### Strain along [001] under uniaxial stress as a means of setting the volume per atom of Si2GeN4 (Pm)

Using tblite 0.8.0 with GFN1-xTB, we determine the strain along [001] under uniaxial stress at which the volume per atom of Si2GeN4 (Pm) comes to 11.739 Å³, allowing a tolerance of 0.008 Å³. Runs are limited to -3, -2, -1 and 0 %, and no intermediate settings are available.

The first run, at 0 %, gives 11.797 Å³. Physically, stretching a crystal usually gives it more volume. As the value so far is too high, the next run was made with -2 %, which yields 11.717 Å³. From the last two runs, a linear estimate puts the target at roughly -1.4 %. The run at -1 %, the nearest available setting, gives 11.756 Å³. Between the neighbouring settings -2 % and -1 % the result passes the target of 11.739 Å³, but neither of them falls within the tolerance. Of the two, -1 % comes closest, with 11.756 Å³. Interpolating linearly, the target would be reached at about -1.4 %.

The runs described above are listed in the table below in the order in which they were carried out.

```
strain (%)  volume per atom (Å³)
0                         11.797
-2                        11.717
-1                        11.756
```